The goal is a band gap of 0.61 eV, to within 0.09 eV, among 15 crystals that contain arsenic. Candidates are calculated one after another with LAK in VASP 6.6.1. Geometries come from an earlier relaxation with r2SCAN. The mean atomic mass of each candidate, known beforehand, is listed below.

```
candidate	mean atomic mass (u)
AlGa2Sb2As (Imm2)	80.8
Cr3NiAs4 (P-3m1)	64.3
Al3As2N (Cmc2_1)	40.8
Al3In2Sb2As3 (R3m)	77.9
Al2InBiAs2 (P3m1)	87.9
Ca6As3Br2Cl (P31m)	55.0
SrAl2GaAs (P3m1)	57.2
MgSiAsP (I2_12_12_1)	39.6
In2AsP (Cm)	83.9
HgAs2 (I4_122)	116.8
NaAs3H2O9 (P-1)	26.3
Ga5InSb4As2 (P3m1)	91.7
Ga2SbAs (Pmm2)	84.0
Al5GaSb3As3 (P3m1)	66.2
GaIn4As5 (R3m)	90.4
```

In earlier results for crystals that contain arsenic, mean atomic masses and band gaps mostly move in opposite directions: a higher mean atomic mass, a smaller band gap. The selection follows this trend. First run: Al3As2N, giving 2.30 eV. Too high, so next comes a crystal with a higher mean atomic mass: AlGa2Sb2As, at 80.8 u. It gives 0.84 eV. A straight line through the last two results puts the target at a mean atomic mass of about 87.1 u. Nearest among the rest is Al2InBiAs2 (87.9 u), which gives 0.00 eV. From the last two results, a linear estimate puts the target near a mean atomic mass of 82.7 u. The next candidate is therefore In2AsP, with 83.9 u. It gives 1.00 eV. Since that is too high, Ga2SbAs, with a higher mean atomic mass of 84.0 u, is next. Result: 0.65 eV. This crystal matches the target value 0.61 eV, so the search stops after five runs.